At what strain along [010] under uniaxial stress does MnFe2Pt (Pmm2) reach a maximum atomic spin moment of 3.24 μB, within 0.01 μB? I addressed this with a series of LDA calculations in the unnamed code. I took the crystal structures from earlier relaxations performed with PBE. Calculations can be carried out only at the following settings: -3, -1.5, 0, +1.5 and +3 %.

I began at +3 % and obtained 3.27 μB. Starting from an extreme setting gave a value that was too high. With every remaining setting on one side, +1.5 % was tried next, and the result was 3.24 μB. The result agrees with the target within the tolerance, and the search was complete after two runs.